Searching crystals with the rock-salt structure that contain phosphorus for a target density of states near the Fermi level

Which of these 9 crystals with the rock-salt structure that contain phosphorus reaches a density of states near the Fermi level of 0.309 states/eV per atom, to within 0.020 states/eV per atom? To find out, we run LDA calculations in Quantum ESPRESSO, one crystal after another. Here is the mean nearest-neighbour distance for each candidate, as found in earlier calculations.

```
candidate,mean nearest-neighbour distance (Å)
LaP,2.97
SnP,2.74
MoP,2.44
AlP,2.50
BP,2.14
ZrP,2.60
GaP,2.53
TaP,2.49
NbP,2.50
```

Previous results for crystals with the rock-salt structure that contain phosphorus show density of states near the Fermi level mostly decreasing as mean nearest-neighbour distance increases, so the candidates are chosen with that in mind. For MoP, the first candidate, we get 1.186 states/eV per atom. That is too high, so we move to a crystal with a larger mean nearest-neighbour distance: LaP, at 2.97 Å. It gives 0.139 states/eV per atom. Since we fell short, the next choice is SnP, with a smaller mean nearest-neighbour distance of 2.74 Å. Its result is 0.310 states/eV per atom. This crystal meets the target within the tolerance. The search took three runs in total.